## Dependence of the linear thermal expansion coefficient at 300 K of ZrB2 (P6/mmm) on share of Zr replaced by Ta

This section determines the share of Zr replaced by Ta at which the linear thermal expansion coefficient at 300 K of ZrB2 (P6/mmm) reaches 4.92 ×10⁻⁶/K, within 0.07 ×10⁻⁶/K, using PBEsol calculations in VASP. Calculations are available only at the settings 0, 33.3, 66.7 and 100 %.

The opening run is made at 100 % and gives 6.08 ×10⁻⁶/K. The value from the first run, made at the end of the available range, is too high. The search accordingly moves to the settings that remain on one side, beginning with 66.7 %, which gives 5.33 ×10⁻⁶/K. A linear estimate from the last two results places the target near 48 %. The closest setting available, 33.3 %, yields 4.94 ×10⁻⁶/K. This satisfies the tolerance, which concludes the search.

The runs are summarized below in the sequence in which they were made.

<table>
<tr><th>share replaced (%)</th><th>linear thermal expansion at 300 K (×10⁻⁶/K)</th></tr>
<tr><td>100</td><td>6.08</td></tr>
<tr><td>66.7</td><td>5.33</td></tr>
<tr><td>33.3</td><td>4.94</td></tr>
</table>